Target: an electron affinity of 5.314 eV for Zr3Hf2S10 (single layer), tolerance 0.010 eV. Variable: biaxial strain in its plane. Calculations: r2SCAN in the unnamed code. Calculations can be carried out for -2.4, -1.2, 0, +1.2 and +2.4 % only, and at no other setting.

At 0 %, the first result is 5.206 eV. The value is too low, and the direction of change is not yet known. A second run at +1.2 % gives 5.149 eV. By a linear estimate, the target lies at about −2.3 %. Running at the nearest available setting, −2.4 %, gives 5.317 eV. The target of 5.314 eV is met within tolerance, and the search stops here.